### Screening crystals that contain oxygen for a target maximum zone-centre phonon frequency without LO shift

We screen 12 crystals that contain oxygen for a maximum zone-centre phonon frequency without LO shift of 717.5 cm⁻¹, within 20.0 cm⁻¹, calculating one candidate after another with SevenNet-l3i5 in SevenNet.

From earlier calculations, the candidates have the following mean nearest-neighbour distances.

| candidate | mean nearest-neighbour distance (Å) |
|---|---|
| SrMgTeO (Cmcm) | 2.41 |
| TiSiSn2O8 (I-4m2) | 1.79 |
| CuBiO3 (R-3c) | 1.94 |
| TiO2 (rutile) | 1.96 |
| Sr4Sb2O (I4/mmm) | 2.86 |
| YSc2Al3O9 (Cmmm) | 1.93 |
| ZrHf2NbO8 (C2/m) | 2.09 |
| Sc4S3O3 (P2/m) | 2.26 |
| W3SeO12 (Pmm2) | 1.83 |
| La2YAlO6 (R-3) | 2.07 |
| SrHfAl2O6 (I-42m) | 1.99 |
| LiInSnO4 (Pmc2_1) | 2.03 |

For crystals that contain oxygen, earlier results show that a larger mean nearest-neighbour distance mostly goes with a lower maximum zone-centre phonon frequency without LO shift, and the choice of candidates follows this.

1. First, LiInSnO4 is calculated: 649.2 cm⁻¹.
2. The value is below the target. A candidate with a smaller mean nearest-neighbour distance, YSc2Al3O9 at 1.93 Å, gives 839.1 cm⁻¹.
3. The last two results, joined by a straight line, point to a mean nearest-neighbour distance of about 1.99 Å. The nearest candidate left is SrHfAl2O6 (1.99 Å), which gives 728.6 cm⁻¹.

This lies within tolerance, so this crystal is the one sought.